Using MACE-MPA-0 in MACE 0.3.16, we look for the strain along [1-100] under uniaxial stress at which ZnCoTe2 (R3m) has a mean nearest-neighbour distance of 2.540 Å, give or take 0.001 Å. Calculations are only available at the following settings: -3, -1.5, 0 and +1.5 %.

The starting point is 0 %, with a result of 2.554 Å. The value so far is too high. Since stretching a crystal usually moves its atoms apart, the next setting to try is −1.5 %, which gave 2.547 Å.

A straight line through the last two runs reaches the target at about −3.0 %. The nearest available setting is −3 %, which gives 2.540 Å. The run at −3 % gives 2.540 Å, which meets the target. The search took three runs.